### Band gap of Rb2PdCl6 (Fm-3m) as a function of thickness of a film with (111) faces

At which thickness of a film with (111) faces does the band gap of Rb2PdCl6 (Fm-3m) come to 2.39 eV, within 0.02 eV? I used HSEsol calculations in VASP to find out. I had relaxed the crystal structures with r2SCAN before these calculations. Calculations are possible at 5.7, 11.4, 17.1 and 22.8 Å only, and at no other setting.

A first calculation at 5.7 Å gives 2.72 eV. My first run used a setting at one end of the range, and its value came out too high. That leaves only the settings on one side, so I ran 17.1 Å next. It gives 2.44 eV. Since the step went the right way but stopped short, I continued to 22.8 Å, which gives 2.40 eV. With this result the search is finished, after three runs in total.